Search over biaxial strain in the (0001) plane for a prescribed density of MgSiO3 (R-3)

This search determines the biaxial strain in the (0001) plane that brings the density of MgSiO3 (R-3) to 3.86 g/cm³, within 0.02 g/cm³. Calculations use PBE and are performed in ABINIT. Runs are available only at the following settings: -3, -1.5, 0, +1.5 and +3 %.

At 0 %, the calculated value is 3.69 g/cm³. The current result is too low. It is known that stretching a crystal usually lowers its density. Accordingly, -1.5 % is chosen next. Result: 3.78 g/cm³.

A straight line through the two most recent results crosses the target at approximately -2.8 %. Calculated at -3 %: 3.87 g/cm³. The search is terminated: the tolerance is satisfied after three runs.